Question: which biaxial strain in the (0001) plane gives RhTe2 (CdI2 type) a volume per atom of 24.3 Å³, within 0.1 Å³? It is answered by runs with r2SCAN+rVV10 in VASP 6.6.1. Only the following settings are available: -2.4, -1.2, 0, +1.2 and +2.4 %.

The first run, at 0 %, gives 24.1 Å³. Known from physics: stretching a crystal usually gives it more volume. With the current value too low, the search moves to +2.4 % and obtains 24.6 Å³.

A straight line through the last two runs reaches the target at about +1.0 %. The nearest available setting is +1.2 %, which gives 24.4 Å³. Here the result meets the target of 24.3 Å³ within the tolerance, and the search is finished.